The aim here is to find the share of Sc replaced by Mg at which the volume per atom of Sc (hcp) reaches 23.63 Å³, within 0.06 Å³. Calculations with PBEsol in VASP provide the answer. Because runs can only be performed at 0, 25, 50, 75 and 100 %, the question comes down to choosing among these settings.

The first run, at 25 %, gives 23.23 Å³. Since the value is too low and the direction is not yet known, a second run is made at 50 %. It yields 23.05 Å³.

The last step went the wrong way, so the next run is made on the other side, at 0 %. It gives 23.64 Å³. This is within the tolerance of the target value, so no further runs are needed. An interpolation between the runs puts the point of exactly 23.63 Å³ at roughly 0.6 %.